## Tuning the band gap of Ba3SrSn4O12 (Pmm2) by strain along [100] under uniaxial stress

The question is at which strain along [100] under uniaxial stress the band gap of Ba3SrSn4O12 (Pmm2) reaches 1.37 eV, within 0.01 eV. We answer it with PBE calculations in VASP. Keep in mind that the geometries come from an earlier relaxation with PBEsol. For this question, the choice is limited to -2.4, -1.2, 0, +1.2 and +2.4 %, since those are the only settings at which runs are possible.

We start at -2.4 %. This gives 1.40 eV. Starting from an extreme setting, the first result was too high. Settings on that side are exhausted by definition, so we move inward to 0 %. The result there is 1.32 eV. Drawing a straight line through the last two results, the target falls at about -1.5 %. The nearest setting we can use is -1.2 %. It gives 1.37 eV. That meets the target within the tolerance, which ends the search after three runs.